Density of ZnO (wurtzite) as a function of biaxial strain in the (0001) plane

Which biaxial strain in the (0001) plane gives ZnO (wurtzite) a density of 5.825 g/cm³, within 0.007 g/cm³? This is found by calculation, with PBEsol in SIESTA 5.4.2. The available settings are -1.5, -0.75, 0, +0.75 and +1.5 %, and no others.

Starting at +0.75 %, the value comes out at 5.737 g/cm³. So far the result is too low. It is known that stretching a crystal usually lowers its density. The search therefore moves to -0.75 %, which gives 5.812 g/cm³. That moved towards the target without reaching it, so the next run goes further, to -1.5 %. It gives 5.848 g/cm³. No available setting reaches 5.825 g/cm³ within the tolerance. The target sits between the neighbouring settings -1.5 % and -0.75 %, and a straight line between their results meets it at about -1.02 %. The nearer of the two is -0.75 %, which gives 5.812 g/cm³.